**Solving for biaxial strain in the (001) plane: the in-plane stress of AlInAs2 (P-4m2)**

At which biaxial strain in the (001) plane does the in-plane stress of AlInAs2 (P-4m2) reach 1.18 GPa, within 0.20 GPa? PBEsol calculations in GPAW 26.7.0 answer this. The set of possible settings consists of -2.4, -1.2, +1.2 and +2.4 % and nothing in between.

The first run, at +2.4 %, gives 1.99 GPa. The current result is too high. We use the fact that more stretching needs more tensile stress and choose +1.2 % as the next setting. This run gives 1.04 GPa. That is close enough to the target 1.18 GPa, and the search ends. It takes two runs in total. If we interpolate between the runs, the value reaches exactly 1.18 GPa at about +1.38 %.